# Finding the pressure that gives Nb (bcc) the wanted density of states near the Fermi level

I want to know at which pressure the density of states near the Fermi level of Nb (bcc) comes to 1.43 states/eV per atom, within 0.01 states/eV per atom. To find out, I run PBEsol calculations in VASP 6.6.1. For this question, I am limited to 0, 4, 8 and 16 GPa.

I start with a run at 0 GPa and obtain 1.49 states/eV per atom. Since I began at an extreme setting and the value was too high, every remaining candidate lies on one side of it. I therefore move to 4 GPa and obtain 1.46 states/eV per atom. Fitting a straight line through the two latest runs, I estimate 8.0 GPa. At 8 GPa, the closest setting available, the value is 1.43 states/eV per atom. With this I have reached 1.43 states/eV per atom within the tolerance, after three runs in all.

The following table gives all of these runs in the order in which I made them.

| pressure (GPa) | DOS within 0.2 eV of the Fermi level (states/eV per atom) |
|---|---|
| 0 | 1.49 |
| 4 | 1.46 |
| 8 | 1.43 |